**Finding the biaxial strain in the (0001) plane that gives NiCu3 (R-3m) the mean nearest-neighbour distance I want**

The aim is to locate the biaxial strain in the (0001) plane for which the mean nearest-neighbour distance of NiCu3 (R-3m) comes to 2.527 Å within 0.001 Å, using PBE in Quantum ESPRESSO 7.5. The choice is restricted to -1, -0.5, 0, +0.5 and +1 %, since those are the only settings at which runs can be made.

Starting at 0 %, the calculation yields 2.523 Å. The value so far is too low, and since stretching a crystal usually moves its atoms apart, the next setting to try is +1 %, which gives 2.528 Å. The result is within the tolerance, which ends the search after two runs. For exactly 2.527 Å, the interpolation between runs points to roughly +0.800 %.